The question is which of 13 crystals of four elements has a shear modulus of 36 GPa, within 5 GPa. The shear modulus is calculated for one candidate at a time with PET-MAD-S 1.6 in UPET.

Values of volume per atom known from earlier calculations are listed below for each candidate:

```
candidate,volume per atom (Å³)
Zr2HfAl2N5 (R-3m),10.6
Ga2In2SeS3 (Pm),23.9
Mg4TeSeS2 (Pm),26.1
Cs2SrPbF6 (Fm-3m),22.1
LuScInN3 (I4mm),12.4
TaNbWC3 (I4mm),10.9
AlPbS2F (P4/mmm),17.6
ZnPb2TeSe2 (I4/mmm),27.7
ScTiCN (R3m),10.8
Ti2Nb2CN3 (Cmmm),10.4
Cd4AsPCl2 (Pm),28.5
Na4MgTe2Br2 (I4/mmm),27.1
Zr2Nb3C2N3 (I4mm),11.6
```

Previous results on crystals of four elements were used as a guide. For these, a larger volume per atom has mostly been accompanied by a lower shear modulus.

The first candidate is Cd4AsPCl2, for which a shear modulus of 9 GPa is obtained. As the result is below the target, Mg4TeSeS2 was chosen next for its smaller volume per atom (26.1 Å³). This gives 17 GPa. A linear estimate from the last two results places the target near a volume per atom of 20.4 Å³. The closest remaining candidate is Cs2SrPbF6, at 22.1 Å³, which gives 19 GPa. This is too low, so a crystal with a smaller volume per atom is taken next: LuScInN3, with a volume per atom of 12.4 Å³. It gives 131 GPa. The value is too high. A candidate with a larger volume per atom, AlPbS2F at 17.6 Å³, was calculated next and yields 63 GPa. No crystal meeting the criterion was identified in five runs. The required volume per atom is estimated to lie between 17.6 Å³ and 22.1 Å³, judging from the results obtained and the rule followed in the search. None of the candidates not yet computed has a value in that range. The best result was recorded for Cs2SrPbF6: 19 GPa.